Using PBEsol in VASP, we search for the share of Cl replaced by Br at which the electronic permittivity of KCl (rock salt) equals 2.56 within 0.01. Runs are possible only at 0, 25, 50, 75 and 100 %.

At 25 %, the first run gives 2.44. This is too low, and one run does not show which way to go, so a second run follows at 75 %. It gives 2.56. That lies within tolerance of the target of 2.56. The search ends after two runs.